Which of 12 crystals that contain oxygen has a maximum zone-centre phonon frequency without LO shift of 605.34 cm⁻¹, within 10.00 cm⁻¹? To answer this, the maximum zone-centre phonon frequency without LO shift was calculated for one candidate at a time with r2SCAN+rVV10 in the unnamed code.

The table that follows gives the mean atomic mass of each candidate, known in advance.

| candidate | structure | mean atomic mass (u) |
|---|---|---|
| ScZnInO4 | R3m | 41.3 |
| HfAl2SnO6 | P4/mmm | 44.7 |
| Cu4SeO | P-43m | 58.2 |
| SrCaZr2O6 | Cmmm | 40.6 |
| BaPbO2 | R-3m | 94.1 |
| CaHfAl2O6 | P4/mmm | 36.9 |
| MgPbO3 | R3c | 55.9 |
| MgHf2ZnO6 | R3 | 54.3 |
| TaInPb2O6 | P4/mmm | 80.6 |
| Sr2HfGeO6 | Fm-3m | 52.2 |
| SrHfAl2O6 | P4/mmm | 41.6 |
| Ba2ZrGeO6 | Amm2 | 53.5 |

For crystals that contain oxygen, earlier results indicate that the maximum zone-centre phonon frequency without LO shift is mostly lower where the mean atomic mass is higher. This relation was used to choose candidates.

The search opens with SrCaZr2O6, whose maximum zone-centre phonon frequency without LO shift comes out at 774.89 cm⁻¹. Too high. A crystal with a higher mean atomic mass is chosen, Cu4SeO (58.2 u), and gives 607.25 cm⁻¹. The search thus ends with this crystal, which meets the target within the tolerance.